Among 13 crystals of the Cu3Au type, a crystal with a minimum optical phonon frequency of 128.85 cm⁻¹, within 2.00 cm⁻¹, is sought. Candidates are calculated one after the other with PBEsol in the unnamed code. Known values of the mean atomic mass are available for every candidate, as listed here.

```
candidate	mean atomic mass (u)
Co3Rh	70
TiPt3	158
Ir3Si	151
NbIr3	167
Cd3Pd	111
AuPd3	129
Ta3Ag	163
Fe3Pd	68
CoAg3	96
Li3Cu	21
Nb3Ag	97
Fe3Pt	91
NiPt3	161
```

The selection is guided by a trend seen in earlier results for crystals of the Cu3Au type: where the mean atomic mass is higher, the minimum optical phonon frequency is mostly lower.

A first calculation was made for Ir3Si, giving 66.41 cm⁻¹.

The value is too low. The search moves to a lower mean atomic mass. For Fe3Pd, with 68 u, the result is 148.33 cm⁻¹.

The linear estimate based on the last two results is a mean atomic mass of about 88 u. Since Fe3Pt, with 91 u, comes nearest among the remaining candidates, it was chosen, and 142.19 cm⁻¹ was found.

Drawing a straight line through the last two results gives a mean atomic mass of about 141 u for the target. Among those left, AuPd3 (129 u) is nearest, and it yielded 129.40 cm⁻¹.

The result matches the target, 128.85 cm⁻¹, and this crystal is accepted. The search is completed after four runs.